Task: find the share of O replaced by N that brings the distance to the site's neighbours of Mg2SiO4 (P-3m1) to 1.691 Å (tolerance 0.010 Å). Method: SevenNet-0, program: SevenNet 0.13.0. Runs can be carried out at 0, 3.12, 6.25 and 12.5 % and at no other setting.

The search begins at 6.25 %, where the value is 1.741 Å. Too high. To find the direction, a second run follows at 12.5 %, with the result 1.744 Å. The last step went the wrong way, so the next run is at 3.12 %, on the other side. It gives 1.721 Å. The value moved toward the target but did not reach it. Going further, to 0 %, gives 1.673 Å. Result: no setting is within the tolerance. The target 1.691 Å is bracketed by the neighbours 0 % and 3.12 %, but both miss it. Closest: 0 %, with 1.673 Å. Linear estimate for the target: about 1.2 %.